Calculations with PBEsol in VASP were used to determine the share of Si replaced by Ga at which the density of states near the Fermi level of Si4GeSn3 (P-43m) reaches 0.32 states/eV per atom, within 0.01 states/eV per atom. No settings other than 0, 6.25, 12.5 and 25 % were considered in the calculations.

The value obtained in the first run, at 12.5 %, is 0.18 states/eV per atom. As the value is too low and a single run gives no direction, a further run at 0 % is required. It gives 0.05 states/eV per atom. The target is estimated at about 26.0 % by a straight line through the two latest runs. The nearest setting that can be used is 25 %, and it gives 0.32 states/eV per atom. This meets the target: at 25 %, 0.32 states/eV per atom is obtained. In total, three runs were made.